# Screening crystals that contain oxygen for a target minimum direct gap

Which of 8 crystals that contain oxygen has a minimum direct gap of 2.5 eV, within 0.1 eV? The minimum direct gap is calculated with BEEF-vdW in VASP 6.6.1 for one candidate at a time. Geometry relaxation was done separately, with HSE06. The table lists the mean atomic mass of each candidate, known beforehand.

| candidate | structure | mean atomic mass (u) |
|---|---|---|
| SrZnO2 | Pnma | 46 |
| LaBiTeO2 | I4mm | 101 |
| LaZnPO | P4/nmm | 63 |
| Ba3MoO6 | C2/m | 60 |
| Sr3SiO | Pnma | 61 |
| SnO2 | Pbcn | 50 |
| AlCuO2 | P6_3/mmc | 31 |
| La2MgHfO6 | R-3 | 58 |

For crystals that contain oxygen, earlier results indicate that minimum direct gaps mostly fall as mean atomic masses rise. Candidates are chosen accordingly. LaZnPO is calculated first: 0.7 eV. That is too low. Next comes a crystal with a lower mean atomic mass: SrZnO2, at 46 u. It gives 2.4 eV. This crystal matches the target of 2.5 eV. The search ends after two runs.